The question here is the share of Ir replaced by Cu at which the maximum zone-centre vibration frequency of YIr (CsCl type) comes to 162.05 cm⁻¹, within 2.00 cm⁻¹. It is answered by calculations with PET-OMAD-S in UPET. Calculations can be done at 25, 50, 75 and 100 % and at no other setting.

A first calculation at 75 % yields 182.42 cm⁻¹. This is too high, and one run does not show which way to go, so a second run is made at 50 %. It gives 193.19 cm⁻¹. The direction of the last step was wrong. A run on the other side, at 100 %, gives 162.26 cm⁻¹. With this value the target of 162.05 cm⁻¹ is met, and no further run is needed.